Which biaxial strain in the (001) plane yields the wanted density of states near the Fermi level in Mo2B (I4/mcm)

The goal is the biaxial strain in the (001) plane at which Mo2B (I4/mcm) has a density of states near the Fermi level of 0.670 states/eV per atom, to within 0.003 states/eV per atom. Each run uses PBEsol in GPAW. The choice of setting is limited to -2, -1, 0, +1 and +2 %.

The first setting tried is −1 %. It yields 0.677 states/eV per atom. The result lies above the target. Which way to move is not yet clear, so a second run follows at −2 %. It gives 0.664 states/eV per atom. Result of the search: no setting fits. 0.670 states/eV per atom sits between the values for the neighbours −2 % and −1 %, and both are too far off. The nearer is −2 %, at 0.664 states/eV per atom. Joining the two results by a straight line gives about −1.5 %.